This search looks for a crystal with an ionisation energy of 3.401 eV, within 0.200 eV, among 16 films that contain caesium. Each candidate is calculated separately with r2SCAN as implemented in VASP. The calculations used structures previously relaxed with PBE. The table below lists the band gap of each candidate, taken from earlier calculations.

| candidate | crystal structure | film | band gap (eV) |
|---|---|---|---|
| CsTl2I3(110) | – | 10 Å, Tl at the surface | 2.149 |
| Cs2RbTlI4(11-20) | – | 11 Å, Tl at the surface | 3.938 |
| CsI(110) | – | 10 Å, Cs at the surface | 3.968 |
| CsMgCl3(11-20) | – | 7 Å, Cl at the surface | 5.627 |
| CsRb2I3(110) | – | 10 Å, Rb at the surface | 3.703 |
| Cs2O(11-20) | – | 8 Å, Cs at the surface | 0.841 |
| Cs2SnI6(111) | Fm-3m | 7.0 Å | 0.942 |
| CsRbO(11-20) | – | 8 Å, Rb at the surface | 0.579 |
| CsRbI2(11-20) | – | 11 Å, Rb at the surface | 4.087 |
| CsKO(11-20) | – | 8 Å, K at the surface | 0.659 |
| Cs2TeCl6(111) | Fm-3m | 18.7 Å | 3.036 |
| Cs2SnCl6(100) | Fm-3m | 11.4 Å | 3.090 |
| CsClO3(100) | Pmn2_1 | 16.4 Å | 5.754 |
| CsRbClF(110) | P4mm | 12.6 Å | 5.345 |
| Cs3Na6B3Se2O7(100) | – | 9 Å, Se at the surface | 2.168 |
| CsK2I3(110) | – | 10 Å, K at the surface | 3.563 |

Among films that contain caesium, a larger band gap has in earlier results mostly gone with a higher ionisation energy, and the choice is made accordingly.

The first calculation, for CsI(110), gives 5.147 eV.

With the value too high, the next choice is Cs3Na6B3Se2O7(100), whose band gap of 2.168 eV is smaller. The calculation gives 3.518 eV.

The result agrees with the target of 3.401 eV within the tolerance, and this crystal is therefore the one that was sought.